# Search over pressure for a target mean nearest-neighbour distance of CdS (zinc blende)

For CdS (zinc blende), the pressure is varied until the mean nearest-neighbour distance comes to 2.431 Å, within 0.005 Å. The calculations use Stillinger-Weber in LAMMPS 22 Jul 2025. Calculations are limited to 0, 2, 4 and 8 GPa.

At 0 GPa, the result is 2.527 Å.

Pressure usually brings the atoms closer together. With the value too high, 2 GPa is the next setting, and it yields 2.500 Å.

A straight line through the last two runs reaches the target at about 7.1 GPa. The nearest available setting is 8 GPa, which gives 2.434 Å.

This matches the target within tolerance. Three runs in total.